**Identifying, among crystals that contain cobalt, a crystal with a specified degree of spin polarisation near the Fermi level**

Among 11 crystals that contain cobalt, a crystal is sought with a degree of spin polarisation near the Fermi level of 77 %, within a tolerance of 3 %. The degree of spin polarisation near the Fermi level of each candidate is calculated in turn with LDA, using SIESTA. The geometries were not optimised in this step, having previously been relaxed with r2SCAN. For each candidate, the mean atomic mass is already available and is listed below.

| candidate | structure | mean atomic mass (u) |
|---|---|---|
| TiCoCu2Se4 | I-42m | 68.7 |
| CoNi3 | P6_3/mmc | 58.8 |
| Co6NiPd | Pmm2 | 64.8 |
| Fe5Co2Ni2Pt | P4mm | 71.0 |
| Co7Ir3 | P3m1 | 98.9 |
| Co6NiIr | P-6m2 | 75.6 |
| CoPtMo2 | P3m1 | 111.5 |
| CoCu2SnSe4 | I-42m | 77.6 |
| HfCoIrSi2 | Cmme | 97.2 |
| Al2Co3Ni2Cu3 | Pm | 53.9 |
| CoW7 | C2/m | 168.2 |

Previous results for crystals that contain cobalt indicate that the degree of spin polarisation near the Fermi level is mostly lower where the mean atomic mass is higher. This relation informs the selection.

Fe5Co2Ni2Pt is calculated first and gives 68 %. This result is too low, so a crystal with a lower mean atomic mass is taken next: Co6NiPd, with a mean atomic mass of 64.8 u. It gives 69 %. To raise the result, the search moves to a lower mean atomic mass, selecting CoNi3 (58.8 u). The value obtained is 78 %. This crystal thus satisfies the criterion, and the search ends here.